### Looking for the right formation energy among crystals of space group C222_1 that contain arsenic

Here we search for a formation energy of -0.2953 eV/atom, within 0.0100 eV/atom, among 11 crystals of space group C222_1 that contain arsenic. Candidates are calculated one at a time with PBEsol in VASP. The following table gives the known mean atomic mass for each candidate.

\begin{tabular}{lr}
\hline
candidate & mean atomic mass (u) \\
\hline
Al3SbAs2 & 58.76 \\
In3As2P & 87.55 \\
AlGa2AsP2 & 50.55 \\
LaAs3O9 & 39.05 \\
Ga2AgAsSeS & 72.21 \\
AlIn2As3 & 80.23 \\
Al3SbAsP & 51.43 \\
Ga2InAs3 & 79.84 \\
AlGaInAs3 & 72.72 \\
Ga3SbAs2 & 80.13 \\
Al3AsP2 & 36.30 \\
\hline
\end{tabular}

Earlier results tell us something useful here: among crystals of space group C222_1 that contain arsenic, the formation energy is mostly higher when the mean atomic mass is higher. The choice of candidates follows this trend.

The first candidate is Ga2AgAsSeS, and its formation energy comes out as -0.3860 eV/atom.

We need a higher result, which points to a higher mean atomic mass. AlGaInAs3, with 72.72 u, gives -0.2983 eV/atom.

We are within the tolerance now, so the search stops here with this crystal after two runs.